### A crystal of specified magnetocrystalline anisotropy per volume from crystals that contain manganese

Among 12 crystals that contain manganese, one with a magnetocrystalline anisotropy per volume of 1.1 MJ/m³, within 0.1 MJ/m³, is sought. Candidates are calculated one at a time with PBEsol in the unnamed code. For each candidate, the orbital moment of the most magnetic element from earlier calculations is as follows.

```
candidate,structure,orbital moment of the most magnetic element (μB)
La2MgMnO6,R-3,-0.0210
MnN,I4/mmm,-0.0032
La2MnZnO6,R-3,-0.0230
SrMnWO6,P312,-0.0235
MnInNiRh,Pmmm,0.0181
SrMnF6,R-3m,-0.0226
Mn3Ge,P6_3/mmc,0.0144
LaMnGe,P4/nmm,0.0171
MnRuGe,P6_3/mmc,0.0186
MnGaNi,P6_3/mmc,0.0081
CaLa2MnO6,R-3,-0.0239
MnAlNiAu,Pmmm,0.0221
```

In earlier results for crystals that contain manganese, the magnetocrystalline anisotropy per volume is mostly lower where the orbital moment of the most magnetic element is higher. Candidates are chosen accordingly.

The search starts with MnRuGe, whose magnetocrystalline anisotropy per volume comes out as -0.4 MJ/m³. To bring the value up, MnN with a lower orbital moment of the most magnetic element (-0.0032 μB) is calculated next: 1.1 MJ/m³. The result is within the tolerance, and this crystal is the one sought.